Among 10 crystals of four elements, we look for one with an effective electron mass of 0.41 mₑ, within 0.02 mₑ. Each candidate is calculated in turn, using r2SCAN in GPAW 26.7.0. Note for reference: the atomic positions and cells were relaxed with LDA before these calculations were run. Earlier calculations give the following values of band gap for the candidates.

```
candidate,structure,band gap (eV)
ScAlGa2S6,R3,1.365
Ba2ZrTiO6,Fm-3m,2.903
Ga4Sb2PN,I-4,0.774
NaAg2PS4,P-42c,1.824
InCdS2Cl,P2/m,1.231
AlGa2InS6,R3,1.753
Al2In2As3P,Pm,1.339
Ga5InAs3P3,P3m1,0.684
Mg2TiGeO6,R3,3.886
LuAlGa2S6,R3,1.498
```

For crystals of four elements, previous results suggest that the effective electron mass is mostly larger where the band gap is larger. The choice is guided by this.

1. The first candidate is Ga4Sb2PN, with an effective electron mass of 0.10 mₑ.
2. Since this falls short, we choose a candidate with a larger band gap, namely LuAlGa2S6 (1.498 eV). Its result is 0.40 mₑ.

This result is within the tolerance of the target value, so the search stops, having needed two runs.